Exercise: which of 8 films that contain oxygen has a work function of 4.560 eV, within 0.070 eV? The work function is calculated one candidate at a time with PW91 in SIESTA 5.4.2. For each candidate, the mean nearest-neighbour distance from earlier calculations is:

```
candidate	crystal structure	film	mean nearest-neighbour distance (Å)
OsO2(001)	rutile	9.6 Å	1.923
ZnCdO2(110)	P4/mmm	6.8 Å	2.191
CuO(101)	P4_2/mmc	5.1 Å	1.870
CuRhO2(10-10)	R-3m	5.4 Å	1.872
MnO2(100)	rutile	6.7 Å	1.859
LaCuSbO(100)	P4/nmm	8.2 Å	2.431
RuWO4(010)	Cmmm	13.7 Å	1.962
Li2NiAuO4(100)	I-4m2	6.5 Å	1.996
```

In earlier results for films that contain oxygen, crystals with a larger mean nearest-neighbour distance mostly have a smaller work function. This rule, which applies to films that contain oxygen, directs the search.

1. Start with CuO(101). The result is 5.745 eV.
2. The value exceeds the target, so the choice moves to a larger mean nearest-neighbour distance. Li2NiAuO4(100) (1.996 Å) gives 4.809 eV.
3. The result exceeds the target. We therefore choose ZnCdO2(110), whose mean nearest-neighbour distance is larger (2.191 Å), and obtain 4.553 eV.

This is the required crystal. The search took three runs.